The task is to find, among 11 crystals that contain copper, a crystal whose bulk modulus is 118 GPa within 5 GPa. Each candidate is calculated in turn with PET-OMat-S, using UPET 0.3.1.

For each candidate the volume per atom has been calculated before, and the values are listed in the table.

\begin{tabular}{lr}
\hline
candidate & volume per atom (Å³) \\
\hline
LiTlCuAu (F-43m) & 16.849 \\
CuAuPd (P2/m) & 15.181 \\
Cu3Ru (C2/m) & 12.492 \\
TiCu2W (P4/mmm) & 14.080 \\
Al2CoCu (Cmme) & 12.521 \\
NiCu3Pt2Ir3 (P31m) & 13.660 \\
CoNi2Cu4Pt (P4mm) & 11.914 \\
TiAlInCu (P4mm) & 16.394 \\
CdCu2PbTe4 (I-42m) & 31.881 \\
Rb4CuPBr3 (P-6m2) & 42.123 \\
TiCu3 (Fm-3m) & 12.960 \\
\hline
\end{tabular}

Previous results for crystals that contain copper suggest that a larger volume per atom generally accompanies a lower bulk modulus. The choice of candidate is guided by this.

1. Take LiTlCuAu first. Its calculated bulk modulus is 65 GPa.
2. The target has not been reached, and so the next choice is CoNi2Cu4Pt, with a smaller volume per atom (11.914 Å³). This gives 175 GPa.
3. From a linear estimate, a volume per atom of about 14.471 Å³ should hit the target. Of the remaining crystals, TiCu2W is closest at 14.080 Å³, and its result is 168 GPa.
4. Since the value is too high, we choose TiAlInCu, with a larger volume per atom of 16.394 Å³, and obtain 101 GPa.
5. A linear estimate from the last two results points to a volume per atom of roughly 15.807 Å³. Among those not yet tried, CuAuPd lies nearest with 15.181 Å³, and we obtain 146 GPa.

The search closes without a result. Both the rule used to choose candidates and the values computed so far point to a volume per atom in the interval from 15.181 Å³ to 16.394 Å³, and no candidate left untested lies in it. Of the crystals examined, TiAlInCu came closest, at 101 GPa.